The maximum zone-centre phonon frequency without LO shift of crystals that contain tantalum and a search for a target value

Here we search 10 crystals that contain tantalum for a maximum zone-centre phonon frequency without LO shift of 664.71 cm⁻¹. The tolerance is 20.00 cm⁻¹. We calculate one candidate after the other with PET-OMat-S in UPET. We do not need to calculate the mean atomic mass. It is known for all candidates:

\begin{tabular}{lr}
\hline
candidate & mean atomic mass (u) \\
\hline
TaSi5C6 (P3m1) & 32.79 \\
ScTaPb2O6 (C2/m) & 73.63 \\
TaNbNiMo3 (Cmm2) & 103.40 \\
TaGaO4 (C2/m) & 52.44 \\
Ta2Nb3N5 (C2) & 71.07 \\
LuTaO4 (P-4m2) & 69.99 \\
TaAl3 (Cmmm) & 65.47 \\
ZrTaC (P3m1) & 94.73 \\
TiTaCo2Ru2 (Imm2) & 91.47 \\
HfTa2CrW2 (C2/m) & 160.01 \\
\hline
\end{tabular}

We can lean on earlier results for crystals that contain tantalum. In those, crystals with a higher mean atomic mass mostly had a lower maximum zone-centre phonon frequency without LO shift. The choice follows this trend.

The first candidate is TaNbNiMo3. Its maximum zone-centre phonon frequency without LO shift comes out as 244.92 cm⁻¹. We are below the target. So we look for a lower mean atomic mass. TaSi5C6, at 32.79 u, gives 868.77 cm⁻¹. Using a straight line through the last two results, we aim for a mean atomic mass near 55.89 u. The best match left is TaGaO4, at 52.44 u. It gives 904.57 cm⁻¹. For TaGaO4, the value went the wrong way. The rule of thumb did not hold here. The mean atomic mass is only part of the story, so we continue. We are above the target. So we look for a higher mean atomic mass. TiTaCo2Ru2, at 91.47 u, gives 338.22 cm⁻¹. From the last two results, a straight line points to a mean atomic mass of roughly 68.97 u. We take LuTaO4, with 69.99 u, as the closest. It gives 657.56 cm⁻¹. This is the crystal we were looking for.